The question is which share of Al replaced by Zn brings the maximum gap near the Fermi level of AlGaO3 (R-3) to 3.23 eV, within 0.02 eV. Calculations with LDA in CP2K 2026.2 answer it. All crystal structures come from an earlier relaxation with PBE. Runs are possible only at 0, 7.14, 12.5 and 25 %.

The first run, at 12.5 %, gives 3.17 eV.

This undershoots the target. A second setting, 25 %, tests the direction. The result is 2.94 eV.

A straight line through the last two runs reaches the target near 9.2 %. The nearest available setting is 7.14 %. It gives 3.23 eV.

This is within the tolerance. The search ends.

Run log, in order of execution:

| share replaced (%) | max. gap near the Fermi level (eV) |
|---|---|
| 12.5 | 3.17 |
| 25 | 2.94 |
| 7.14 | 3.23 |